In this example, the strain along [11-20] under uniaxial stress is sought at which the volume per atom of Bi2TeSe2 (R-3m) reaches 28.97 Å³, within 0.01 Å³. The question is answered by calculations with LDA in CP2K 2026.2. The choice of settings is limited, since a run can be set up only at -0.8, 0, +0.8 and +1.6 %.

To begin with, a calculation is made at 0 %. It gives 29.05 Å³. The result obtained so far is too high. This can be corrected by using the fact that stretching a crystal usually gives it more volume. On that basis −0.8 % is chosen, giving 28.96 Å³. The difference from the target, 28.97 Å³, is now within the tolerance, so the search can be ended.